To find out at which pressure the lattice parameter a of SiGe (Cm) equals 12.9726 Å to within 0.0040 Å, a series of Tersoff calculations was run in LAMMPS 22 Jul 2025. Only the settings 0, 0.5, 1 and 1.5 GPa were available for the runs.

At 1.5 GPa, the first calculation gives 12.9274 Å. It is known that pressure usually shortens the lattice parameters. As the current value was too low, this pointed towards 1 GPa, and that run returned 12.9510 Å. A linear estimate from the last two runs puts the target near 0.54 GPa, so I chose the nearest available setting, 0.5 GPa, where the result is 12.9753 Å. This value is sufficiently close to the target, and so no further runs were needed.

All the runs discussed so far are summarised below in the sequence in which they were performed.

```
pressure (GPa)    a (Å)
1.5             12.9274
1               12.9510
0.5             12.9753
```